Our task is to find, among 12 crystals that contain boron, a crystal with an entropy at 298 K of 13.57 J/(K·mol of atoms), within 0.90 J/(K·mol of atoms). Each candidate is calculated in turn with PET-OMAD-S, using UPET 0.3.1.

As a guide, the following table gives the known mean atomic mass of each candidate.

| candidate | structure | mean atomic mass (u) |
|---|---|---|
| AlB2N3 | P3m1 | 15.10 |
| B2PN | Cm | 16.65 |
| MgScB4 | Pmmm | 18.75 |
| GaBO3 | R-3c | 25.71 |
| BSb | zinc blende | 66.28 |
| Al3BN4 | P-43m | 18.47 |
| GaBP2 | P3m1 | 35.62 |
| MoB | I4_1/amd | 53.38 |
| Ga3BAs4 | P-43m | 64.96 |
| Ti2AlB6 | R-3m | 20.84 |
| LaRh3B | Pm-3m | 91.69 |
| MgNi3B | Pm-3m | 42.24 |

Within crystals that contain boron, earlier results show that a higher entropy at 298 K is mostly found together with a higher mean atomic mass, and we let this guide the choice.

For the first candidate, MgScB4, the entropy at 298 K comes to 11.45 J/(K·mol of atoms). To raise the result, a candidate with a higher mean atomic mass is selected: GaBO3 (25.71 u), giving 13.34 J/(K·mol of atoms). Since this is within the tolerance of the target, this crystal is the one we were looking for.